Finding the pressure at which ScTaGe2O6 (Fm-3m) has a desired minimum direct gap

The aim was to find the pressure at which ScTaGe2O6 (Fm-3m) attained a minimum direct gap of 2.821 eV within 0.001 eV. Calculations were performed with mBJ in VASP 6.6.1. Prior to these calculations, the structures were relaxed with PBE. Only the settings 0, 4, 8, 12 and 16 GPa were available for the calculations.

We started at 12 GPa and obtained 2.817 eV. The first value was too low. To find the direction of change, a run at 4 GPa was added, yielding 2.690 eV. Since the last change led away from the target, we reversed the direction to 16 GPa and obtained 2.824 eV. The results for 12 GPa and 16 GPa, adjacent among the available settings, enclosed the target of 2.821 eV, but both missed the tolerance. With 2.824 eV, 16 GPa was the closer of the two. A linear estimate between them located the target near 14.3 GPa.